Which of these 10 crystals of three elements has a minimum direct gap of 2.906 eV, within 0.100 eV? We calculate the minimum direct gap for one candidate at a time, using HSEsol in the unnamed plane-wave code. A different method, r2SCAN, was used earlier to relax the crystal structures.

The table below lists the mean atomic mass of each candidate, which we already know.

```
candidate,structure,mean atomic mass (u)
LaCN,C2/m,55.0
YCN,C2/m,38.3
ScCN,C2/m,23.7
ZnPbTe2,I4/mcm,131.9
Si3Sn9O16,C222,50.3
InAlN2,C2/m,42.5
GaIn2As3,I-4m2,87.4
Zr3TiO8,P4/mmm,37.5
AlGaO3,I4/mcm,28.9
In3As2P,P3m1,87.5
```

We can use a trend seen in earlier results for crystals of three elements. Those with a higher mean atomic mass mostly have a smaller minimum direct gap, which tells us where to look. For Zr3TiO8, the first one we try, the minimum direct gap is 3.036 eV. The value is above the target. We move to a higher mean atomic mass and pick InAlN2, with 42.5 u, which gives 2.869 eV. So this is the crystal we were looking for, and the search stops here after two runs.